The minimum direct gap of Si2GeN4 (Cc) is to be brought to 4.637 eV, within 0.010 eV, by a suitable choice of biaxial strain in the (010) plane. The calculations use HSE06@PBE in GPAW. All structures used here had first been relaxed with PBE. The choice is limited to -1, -0.5, 0, +0.5 and +1 %, since these are the only settings at which runs can be made.

At 0 %, the first run yields 4.721 eV.

This is too high. With only one run, the direction is not yet known, so a second run is made at −0.5 %. It gives 4.774 eV.

Following a straight line through the last two runs, the target lies near +0.79 %. The next run uses +1 %, the nearest setting, and gives 4.542 eV.

Drawing a straight line through the two latest points puts the target at roughly +0.39 %. At +0.5 %, the nearest available setting, the result is 4.643 eV.

The result lies within the tolerance, and the search stops here.